This section seeks the biaxial strain in the (001) plane that brings the strain normal to the plane of Pt2Si (I4/mmm) to 3.299 % within 0.500 %, using a series of revPBE calculations in VASP. The set of settings at which calculations were possible is limited to -3, -1.5, +1.5 and +3 %.

A first run is made at -1.5 %, giving 1.668 %.

At this stage the result is too low. It is known that a crystal that is stretched in a plane usually gets thinner across it, and the search therefore moves to -3 %. This setting gives 3.618 %.

With this result inside the tolerance, the search is complete after two runs.

The runs, when interpolated, suggest that the value would equal 3.299 % exactly at about -2.75 %.